**Matching a required ionisation energy within films that contain fluorine**

Goal: among 14 films that contain fluorine, find one with an ionisation energy of 6.960 eV within 0.200 eV. The ionisation energy is computed with PBE in VASP for one candidate after another. For each candidate, the mean nearest-neighbour distance is known from earlier calculations:

```
candidate	crystal structure	film	mean nearest-neighbour distance (Å)
NaInF4(11-20)	R-3m	5.8 Å	2.1190
RbAsF6(11-20)	R-3	3.9 Å	1.9206
KCaCO3F(11-20)	P-6m2	7.7 Å	1.7876
Cs2PtBr4F2(110)	–	8 Å, F at the surface	2.5215
CsBiF6(11-20)	R-3	4.1 Å	2.1580
CdF2(111)	fluorite	12.7 Å	2.3793
KF(001)	rock salt	16.3 Å	2.6959
CsLaNF(11-20)	R3m	5.8 Å	2.4513
NaYF4(11-20)	R-3m	5.9 Å	2.2013
RbF(001)	rock salt	11.5 Å	2.8285
CaCdF4(100)	Pmmn	7.8 Å	2.3042
Cd3Br4F2(100)	I4/mmm	4.1 Å	2.4195
MgF2(001)	rutile	4.6 Å	1.9082
LaOF(110)	half-Heusler	10.2 Å	2.4053
```

Earlier results for films that contain fluorine show that those with a larger mean nearest-neighbour distance mostly have a lower ionisation energy. This relation guides the choice among the candidates. I began with RbF(001). Its ionisation energy comes out as 5.663 eV. The value lies below the target, which points to a smaller mean nearest-neighbour distance. The next candidate is KF(001), with 2.6959 Å, and it yields 5.962 eV. From the last two runs, a straight line reaches the target at a mean nearest-neighbour distance of about 2.2533 Å. I took CaCdF4(100) (2.3042 Å), the nearest one left, and got 7.055 eV. CaCdF4(100) reaches 7.055 eV, close enough to 6.960 eV, and ends the search.